## Selecting by substitution energy from a set of carbon-doped crystals that contain nitrogen

Problem: among 11 carbon-doped crystals that contain nitrogen, find one with a substitution energy within 0.080 eV of 1.088 eV. Method: SevenNet-0, in SevenNet, calculating one candidate after another. We start from known values. The change in volume per atom of each candidate has been calculated before, and the table shows the results.

| candidate | crystal structure | defect | change in volume (%) |
|---|---|---|---|
| Li4HN | I4_1/a | C-doped, cell of 24 atoms | 3.77 |
| HfTiN2 | P4/mmm | C-doped, cell of 32 atoms | 0.27 |
| YSc2AlN4 | Pmmm | C-doped, cell of 32 atoms | 0.74 |
| Ge2SiN4 | P2_1/m | C-doped, cell of 28 atoms | 1.12 |
| InN | rock salt | C-doped, cell of 32 atoms | 0.20 |
| Ga3AlN4 | P3m1 | C-doped, cell of 32 atoms | 0.56 |
| Li3N | P6/mmm | C-doped, cell of 32 atoms | 3.07 |
| HfNbN2 | P-6m2 | C-doped, cell of 36 atoms | 0.36 |
| AlGaIn5N7 | R3m | C-doped, cell of 42 atoms | 0.52 |
| La2PN | R-3m | C-doped, +1% biaxial strain in the (0001) plane, cell of 28 atoms | 0.50 |
| ZrN | rock salt | C-doped, cell of 32 atoms | 0.47 |

We can be guided by a trend seen before in carbon-doped crystals that contain nitrogen: those with a larger change in volume per atom mostly have a higher substitution energy.

Our first choice is C-doped YSc2AlN4, which gives 3.180 eV.

The result is above the target. The next candidate should have a smaller change in volume per atom, so we take C-doped InN (0.20 %) and obtain 1.089 eV.

The result fits the target of 1.088 eV, so this is the crystal we wanted. In all, the search took two runs.